## Choosing among crystals of space group R-3m to match a set mean nearest-neighbour distance

Using SevenNet-l3i5 in SevenNet, we look through 12 crystals of space group R-3m one by one for a mean nearest-neighbour distance of 2.620 Å, within 0.050 Å.

The mean atomic mass of all candidates is already available, as shown in the following table.

| candidate | mean atomic mass (u) |
|---|---|
| Al2Co3Cu3 | 52.68 |
| ZrHf | 134.86 |
| NbCrN2 | 43.23 |
| Zr2Hf2TiO10 | 49.82 |
| Zr5Al2C3 | 54.61 |
| TiSiO4 | 23.32 |
| GaInSb2 | 107.02 |
| Ti4Cr2AlSn | 55.14 |
| SiSn | 73.40 |
| InP | 72.90 |
| Cu2H3ClO3 | 23.73 |
| Nb8C5 | 61.79 |

Earlier results for crystals of space group R-3m show that those with a higher mean atomic mass mostly have a larger mean nearest-neighbour distance, which guides the choice.

1. The first candidate is InP, and its mean nearest-neighbour distance comes out as 2.421 Å.
2. The value falls short of the target, which points to a higher mean atomic mass. The next candidate is SiSn, with 73.40 u, giving 2.594 Å.

This is the crystal we were looking for, so the search ends here.